Problem: which of 13 crystals of the WC type has a Fermi velocity of 3.85 ×10⁵ m/s, within 0.20 ×10⁵ m/s? The Fermi velocity is calculated with WC in FLEUR MaX-R8.1, one candidate at a time. The structures used here are those relaxed with PBE. The candidates, with their known mean atomic mass:

| candidate | mean atomic mass (u) |
|---|---|
| MoN | 55.0 |
| NbC | 52.5 |
| TaAs | 127.9 |
| CoCu | 61.2 |
| MoP | 63.5 |
| AuPt | 196.0 |
| TiAg | 77.9 |
| InN | 64.4 |
| TiC | 29.9 |
| WN | 98.9 |
| TiAl | 37.4 |
| TiCo | 53.4 |
| VC | 31.5 |

The choice is guided by earlier results for crystals of the WC type: in these, a higher mean atomic mass mostly comes with a higher Fermi velocity.

We start with NbC. The result is 3.61 ×10⁵ m/s. Too low. Next is a crystal with a higher mean atomic mass, namely CoCu (61.2 u), which gives 3.18 ×10⁵ m/s. For CoCu, the value moved away from the target. This shows that the mean atomic mass is not the only factor. We continue. To raise the result, TiAg is taken next, with a higher mean atomic mass of 77.9 u. It gives 2.54 ×10⁵ m/s. The result for TiAg moved away from the target, against the rule of thumb. The mean atomic mass is therefore not all that counts. The search continues. Since the value is below the target, we move to a higher mean atomic mass and take TaAs, whose mean atomic mass is 127.9 u. The result is 3.83 ×10⁵ m/s. The result is within the tolerance, so this is the crystal that was looked for.